I want to know at what share of S replaced by Se the density of SrS (rock salt) comes to 4.04 g/cm³, within 0.04 g/cm³, and I determine this from PBE calculations run in VASP. The settings open to me are 0, 25, 50, 75 and 100 %. Nothing in between can be run.

Starting point: 75 %, with a result of 4.22 g/cm³.

The result lies above the target. To see which way the value moves, I made a second run at 25 %. It comes out at 3.80 g/cm³.

A linear estimate from the last two points puts the target near 54 %. I ran the closest setting, 50 %, and got 4.02 g/cm³.

That is within tolerance, so I stopped there.